It was to be found at which biaxial strain in the (110) plane the band gap of Ba2ZrSnO6 (P4/mmm) comes to 2.42 eV, within 0.03 eV. For this, calculations were run with PBEsol in CP2K 2026.2. The answer has to be looked for among 0, +1.2, +2.4 and +3.6 %, since runs are possible at these settings only.

A value of 2.77 eV was obtained from the first run, at 0 %. Since the first run already used an extreme setting and its value came out too high, the search could only continue in one direction. The next run was made at +2.4 %, which gave 2.42 eV. With this result the target of 2.42 eV is reached within the tolerance, and the search was ended after two runs.